## Locating the pressure at which InBSb2 (R3m) attains a target lattice parameter a

For InBSb2 (R3m), the pressure required for a lattice parameter a of 4.10 Å within 0.01 Å is located by successive r2SCAN runs in VASP 6.6.1. Calculations are available only at the following settings: 0, 1.5, 3 and 4.5 GPa.

The search starts at 3 GPa, giving 4.06 Å.
The result so far is too low. Given that pressure usually shortens the lattice parameters, 1.5 GPa is chosen next and yields 4.10 Å.
This agrees with the target within the tolerance. The search ends after two runs.